In this exercise, the biaxial strain in the (001) plane is varied until the band gap of RbNbO3 (Amm2) equals 2.23 eV within 0.01 eV. The values are calculated with PW91 using FLEUR MaX-R8.1. It should be mentioned that the crystal structures had been relaxed with PBEsol before these values were calculated. The admissible settings for a run are -4.5, -3, -1.5 and 0 %. No other values can be treated.

The calculation at 0 %, our starting point, gives 2.21 eV.

The first run was placed at one end of the range of settings, and its result came out too low. Only settings on one side are left to try, so the search moves to −1.5 %, which gives 2.23 eV.

The result is within the tolerance, so the target of 2.23 eV is met and no further runs are needed.